This section determines the biaxial strain in the (001) plane for which InN (rock salt) has a volume per atom of 12.706 Å³, with a tolerance of 0.020 Å³. The calculations were done with SevenNet at the SevenNet-l3i5 level. Permitted settings for the runs: -2.4, -1.6, -0.8 and 0 %.

Run 1 at 0 % gives 13.066 Å³.

Given that the present value is too high and that stretching a crystal usually gives it more volume, the appropriate next setting is -0.8 %. It gives 12.945 Å³.

The linear estimate is -2.38 %. The next run is therefore at -2.4 %, and it gives 12.710 Å³.

This meets the target of 12.706 Å³ within the tolerance, and the search stops here.